## Setting the lattice parameter a of BaO (NiAs type) by pressure

Which pressure gives BaO (NiAs type) a lattice parameter a of 3.545 Å? A deviation of up to 0.009 Å is accepted. The lattice parameter a is calculated with LDA in SIESTA. Calculations can be done for 0, 4, 8, 12 and 16 GPa and for no other setting.

At 0 GPa, the result is 3.722 Å. So far the result is too high. We know that pressure usually shortens the lattice parameters. That points to 8 GPa, which gives 3.618 Å. A straight line through the last two runs reaches the target near 13.6 GPa. The nearest available setting is 12 GPa, which gives 3.578 Å. The linear estimate from the last two runs is about 15.3 GPa. We take 16 GPa, the nearest available, and obtain 3.542 Å. The target is 3.545 Å, and this result lies within the tolerance. We stop here.